## Setting the density of CoRh (WC type) by biaxial strain in the (0001) plane

For CoRh (WC type), the biaxial strain in the (0001) plane is sought that brings the density to 10.13 g/cm³, within 0.02 g/cm³, using PET-OMat-S calculations in UPET 0.3.1. Calculations are available only at 0, +1, +2 and +3 %.

Starting at 0 %, the value is 10.57 g/cm³. So far the result is too high. Because stretching a crystal usually lowers its density, the search moves to +2 %. The result there is 10.27 g/cm³. The linear estimate from the last two runs is about +2.9 %. The closest setting available is +3 %, which gives 10.14 g/cm³. The result lies close enough to 10.13 g/cm³, within the tolerance, and the search is complete.